Question: at which biaxial strain in the (001) plane does the effective electron mass of NbInO4 (Cmmm) reach 0.663 mₑ, within 0.006 mₑ? I answer it with PBEsol calculations in ABINIT 10.8.3. Runs are possible at -1, 0, +1 and +2 % only, so I have to work with those points.

Starting point: +2 %, giving 0.547 mₑ. Result of the first run too low, and that run used the extreme setting at its end of the range. So I can only move one way. 0 % gives 0.622 mₑ. Drawing a straight line through the last two results, I expect the target near −1.1 %. I run the closest setting, −1 %, and get 0.663 mₑ. Close enough to 0.663 mₑ. I stop the search after three runs.